This experiment searches 9 crystals of three elements for a minimum direct gap of 2.0 eV, allowing 0.1 eV either way. Each candidate is calculated separately with rSCAN, using VASP 6.6.1. Lattice and atomic positions were taken from an earlier relaxation carried out with PBE. Known values of the mean atomic mass for the candidates are as follows.

| candidate | structure | mean atomic mass (u) |
|---|---|---|
| ZnCdTe2 | Pmc2_1 | 108.25 |
| GeSn5N8 | R-3m | 55.59 |
| ZrTiS4 | P-4m2 | 44.56 |
| CsCuCl2 | Cmcm | 66.84 |
| AlAgO2 | R-3m | 41.71 |
| SnSiO4 | P6_3 | 35.13 |
| ScInO3 | R3c | 41.55 |
| HfTiO4 | I-4m2 | 48.39 |
| W2MoO9 | P4/mmm | 50.64 |

Earlier results for crystals of three elements show that those with a higher mean atomic mass mostly have a smaller minimum direct gap. This guides the choice of the next candidate.

The first candidate is GeSn5N8, with a minimum direct gap of 0.4 eV. The value is too low. We move to a lower mean atomic mass and take ScInO3 (41.55 u), which gives 3.2 eV. A straight line through the last two results puts the target at a mean atomic mass of about 47.57 u. Of the remaining candidates, HfTiO4 comes nearest (48.39 u), and it gives 2.8 eV. The value is too high, so the search turns to a higher mean atomic mass: W2MoO9, at 50.64 u, gives 0.8 eV. The search ends here without a match. From the results so far and the rule that guided the search, the wanted crystal should have a mean atomic mass between 48.39 u and 50.64 u, but none of the untried candidates falls in that range. The closest result was that of HfTiO4, with 2.8 eV.